**Choosing one of the crystals of two elements by its minimum direct gap**

The question here was which of the 10 crystals of two elements reaches a minimum direct gap of 2.1 eV to within 0.2 eV. I used WC in Quantum ESPRESSO and calculated the candidates one after the other. The atomic positions and cell shapes come from a relaxation that I had done before with PBE. Before calculating anything, I listed the known mean atomic mass of every candidate.

| candidate | mean atomic mass (u) |
|---|---|
| Si3N4 (Fd-3m) | 20.04 |
| BP (zinc blende) | 20.89 |
| SiO2 (rutile) | 20.03 |
| Al2O3 (Ia-3) | 20.39 |
| SiGe (wurtzite) | 50.36 |
| GaN (rock salt) | 41.87 |
| Ga2O3 (Ia-3) | 37.49 |
| In2O3 (Ia-3) | 55.53 |
| LuN (rock salt) | 94.49 |
| ZrO2 (Pca2_1) | 41.07 |

Among crystals of two elements, a higher mean atomic mass mostly goes with a smaller minimum direct gap, according to earlier results. This helped me decide which candidate to try. The first candidate I calculated was LuN, and its minimum direct gap came out as 0.7 eV. The value was too low. I therefore picked In2O3, with a lower mean atomic mass of 55.53 u, and got 0.8 eV. Because the result was too low, I looked for a lower mean atomic mass and chose Ga2O3 at 37.49 u. I got 2.2 eV. That meets the target of 2.1 eV within the tolerance, so this is the crystal I wanted, found after three runs.